The aim is to find the biaxial strain in the (001) plane at which AlIn5P6 (Pm) reaches a mean nearest-neighbour distance of 2.510 Å, to within 0.001 Å. We use SevenNet-0 calculations, run in SevenNet. The settings we can compute are limited to -0.5, 0, +0.5 and +1 %.

At +0.5 %, the first run gives 2.515 Å. The value so far is too high. Since stretching a crystal usually moves its atoms apart, the next setting to try is -0.5 %, which gave 2.505 Å. From a straight line through the two latest points, the target should lie near 0.00 %. At 0 %, the nearest available setting, we get 2.510 Å. That falls within the tolerance, which finishes the search after three runs.